The task is to find, among 10 films with (11-20) faces, a crystal whose electron affinity is 4.6 eV, allowing a deviation of 0.1 eV. We calculate the candidates one after another with PBEsol+D3 in SIESTA. The crystal structures used here had previously been relaxed with PBEsol.

The table below lists the band gap of each candidate, as known from earlier calculations.

```
candidate,crystal structure,film,band gap (eV)
K2SeBr2O5(11-20),–,"12 Å, Se at the surface",2.307
GaBiO3(11-20),R3c,5.5 Å,2.444
Be3Si3SbP5(11-20),–,"11 Å, Sb at the surface",0.210
Ga5As3P2(11-20),R3m,7.9 Å,1.043
KBrO3(11-20),–,"12 Å, O at the surface",3.885
La2SO2(11-20),P-3m1,6.0 Å,2.334
GaIn3N4(11-20),R3m,8.6 Å,0.498
GaSb(11-20),wurtzite,8.6 Å,1.002
Mg3ZnS4(11-20),R-3m,7.3 Å,1.748
AlInO3(11-20),R3c,7.7 Å,1.792
```

To choose among the candidates, we can draw on earlier results for films with (11-20) faces. In these, crystals with a larger band gap mostly have a smaller electron affinity. For the first run we choose GaSb(11-20), and obtain 3.7 eV. Because this is too low, the next run is for Be3Si3SbP5(11-20), a crystal with a smaller band gap (0.210 eV). It yields 4.6 eV. This crystal therefore meets the target of 4.6 eV, and the search is complete. It took two runs.